The biaxial strain in the (100) plane is varied for HfTi2NbN4 (P4mm). The aim is an in-plane stress of 2.87 GPa, with a tolerance of 0.60 GPa. UPET computes each run with PET-MAD-S 1.6. The available settings are -1.5, -0.75, +0.75 and +1.5 %. No others can be used.

The search begins at -1.5 %. This gives -5.87 GPa. The value so far is too low. We know that more stretching needs more tensile stress. The next setting is therefore -0.75 %. It gives -2.91 GPa. A linear estimate puts the target at about +0.71 %. The closest setting we can use is +0.75 %. This yields 3.02 GPa. The result is close enough to 2.87 GPa. No further run is needed.